### AlGaIn3As3P2 (Cm): adjusting biaxial strain in the (001) plane to reach a prescribed minimum direct gap

The aim is to find the biaxial strain in the (001) plane at which the minimum direct gap of AlGaIn3As3P2 (Cm) reaches 0.36 eV, within 0.01 eV. This is determined by a series of PBEsol calculations in VASP 6.6.1. Within this study, a crystal can be evaluated at 0, +1, +2 and +3 % only.

The search begins at +3 %, where the result is 0.28 eV. The first run used the extreme setting, and the value it gave is too low. Only settings on one side of the range remain, so +1 % is tried next. It gives 0.38 eV. Since the target falls between the values obtained at +1 % and +3 %, an intermediate setting, +2 %, is chosen next. This yields 0.36 eV. The target of 0.36 eV is thereby met within the tolerance, and the search stops here.